I wanted to find, among 8 crystals that contain tungsten, one with a maximum zone-centre phonon frequency without LO shift of 706.88 cm⁻¹ give or take 20.00 cm⁻¹. Each candidate was calculated in turn with r2SCAN in the unnamed code.

From earlier calculations I already had the volume per atom of each candidate:

```
candidate  structure  volume per atom (Å³)
WMoSi2Ge2       P4mm                 14.20
TaWO4           Cmmm                 11.37
BaWS4         I4_1/a                 28.86
PtWMo2        P4/mmm                 15.45
SrW2O6          C2/m                 14.01
Pt2W            Immm                 15.17
PdW2B2          Immm                 11.31
WSi2          I4/mmm                 13.41
```

In earlier results for crystals that contain tungsten, the ones with a larger volume per atom mostly had a lower maximum zone-centre phonon frequency without LO shift, which is what I used here.

1. The first run, on WMoSi2Ge2, gives 382.46 cm⁻¹.
2. The value is too low, so TaWO4 is tried next for its smaller volume per atom of 11.37 Å³. It gives 700.28 cm⁻¹.

This is the one, and the search ends here.